**Worked example: a target density among crystals of space group P4/mmm**

Find, among 12 crystals of space group P4/mmm, one with a density of 15.5 g/cm³ within 0.4 g/cm³. Each candidate is calculated in turn with MS2 in VASP. For each candidate, the mean atomic mass is given:

\begin{tabular}{lr}
\hline
candidate & mean atomic mass (u) \\
\hline
TaRuPb2O6 & 79 \\
TiRu2Mo & 86 \\
CdPbSe2 & 119 \\
Hf2SN & 101 \\
ZnPt & 130 \\
NbRu2Mo & 98 \\
HfTaCN & 96 \\
HfMoCN & 75 \\
TiNbH4 & 24 \\
MgZnO2 & 30 \\
ZnNi & 62 \\
TaCo2Ir & 123 \\
\hline
\end{tabular}

Use the trend found earlier for crystals of space group P4/mmm: a higher mean atomic mass mostly means a higher density.

1. The first candidate is Hf2SN, with a density of 11.9 g/cm³.
2. The result is below the target, so we move to a higher mean atomic mass and take ZnPt, at 130 u. Result: 15.6 g/cm³.

The search ends at ZnPt, which gives 15.6 g/cm³, after two runs.